For ScMn3Fe3Sn6 (P6mm), which biaxial strain in the (0001) plane gives a volume per atom of 17.867 Å³? A result within 0.030 Å³ counts. We find out with PBE in Quantum ESPRESSO. Only a fixed set of settings can be run: -0.75, 0, +0.75 and +1.5 %.

Our first setting is +0.75 %. It gives 17.642 Å³.
The last value was too low. Since stretching a crystal usually gives it more volume, the right move is toward +1.5 %. The result there is 17.846 Å³.
That is within the tolerance, so the search stops here.